## Searching crystals that contain magnesium for a wanted volume per atom

We look for a volume per atom of 26.4 Å³, within 0.9 Å³, among 11 crystals that contain magnesium. The volume per atom is calculated with WC in SIESTA, one candidate at a time.

Here is the mean atomic mass of each candidate. These values are already known.

```
candidate,structure,mean atomic mass (u)
Mg2Sn,antifluorite,56
CaMg2N2,P-3m1,23
Mg2ZnCuO4,R3m,30
MgNi2O3,P-3m1,32
MgSnN2,P3m1,43
Mg2ZnAl3Sb3Te3,Cm,79
MgCd2HgTe4,Cm,120
MgHg2TeSe2,Immm,119
Mg2Si,antifluorite,26
LuMg,CsCl type,100
MgZnCdSe3,P3m1,73
```

Earlier results give us a rule of thumb for crystals that contain magnesium. When the mean atomic mass is higher, the volume per atom is mostly larger too. This guides which candidate we try.

1. Our first calculation is for MgCd2HgTe4. It gives 34.4 Å³.
2. This is too high, so we go to a crystal with a lower mean atomic mass. That is Mg2ZnAl3Sb3Te3, with 79 u. Its result is 30.9 Å³.
3. Using a straight line through the last two results, we aim for a mean atomic mass near 26 u. The best match left is Mg2Si, at 26 u. It gives 21.5 Å³.
4. The linear estimate from the last two results is a mean atomic mass of about 54 u. Mg2Sn, at 56 u, is the nearest one left. Its result is 25.8 Å³.

So the search ends here, after four runs. This is the crystal we wanted.